The task: among 13 crystals of three elements, find one with a formation energy of −2.826 eV/atom, give or take 0.100 eV/atom. Each candidate is calculated separately with revTPSS, using VASP. For every candidate the mean atomic mass is already known. Here it is:

```
candidate         structure  mean atomic mass (u)
TiNbC2               P4/mmm                    41
MgCd3O4               Pm-3m                    53
BaBiO3     cubic perovskite                    79
TiPtSi         half-Heusler                    90
TiMoN2               P4/mmm                    43
TiSiO4                 Pmmm                    23
AlInO3     cubic perovskite                    38
NbRuN2               P4/mmm                    55
Ca3P2O8                R-3m                    24
Ga2SbN                 P3m1                    69
Ru4Si3Ge                 R3                    70
MgScAg2             Heusler                    71
PbZrO3                 P4mm                    69
```

Earlier results for crystals of three elements show that those with a higher mean atomic mass mostly have a higher formation energy. We use this to guide the choice.

1. The first candidate is BaBiO3. Its formation energy comes out as −1.891 eV/atom.
2. Too high a result points to a lower mean atomic mass, and NbRuN2, at 55 u, is calculated next, yielding −0.118 eV/atom.
3. Contrary to what we expected, NbRuN2 is further from the target. Clearly, more than the mean atomic mass matters. Since the result exceeds the target, the next candidate has a lower mean atomic mass. This is TiSiO4 (23 u), which gives −2.783 eV/atom.

So this crystal is the one we were looking for.